## Finding the strain along [001] under uniaxial stress that gives ZrWC2 (Pmm2) a chosen volume per atom

For ZrWC2 (Pmm2), I searched for the strain along [001] under uniaxial stress that gives a volume per atom of 11.887 Å³ within 0.010 Å³, using calculations with r2SCAN in VASP. The settings available to me were -3, -2, -1 and 0 %, and no others.

My first run, at -2 %, gave 11.752 Å³. Because stretching a crystal usually gives it more volume, and my value was too low, I tried 0 % next and obtained 11.888 Å³.

Since this lies within the tolerance, I took it as the final result and stopped. From an interpolation between the runs, 11.887 Å³ itself would be reached at about -0.01 %.